Here we're looking for the share of Au replaced by Pd that gives CuAuSn2 (R3) an elastic constant C12 of 90 GPa, within 1 GPa. The calculations are done with PET-MAD-S 1.6 in UPET 0.3.1. Keep in mind that the choices are 0, 33.3, 66.7 and 100 %. We can't do a run at any other setting.

Our first run is at 33.3 %, and it comes out at 84 GPa.

We're under the target. To see which way things go, we try 100 %, and that gives 93 GPa.

If you draw a straight line through the last two points, it reaches the target near 78 %. So we go to 66.7 %, the closest available, and get 90 GPa.

So 66.7 % is the answer, with 90 GPa. That took three runs.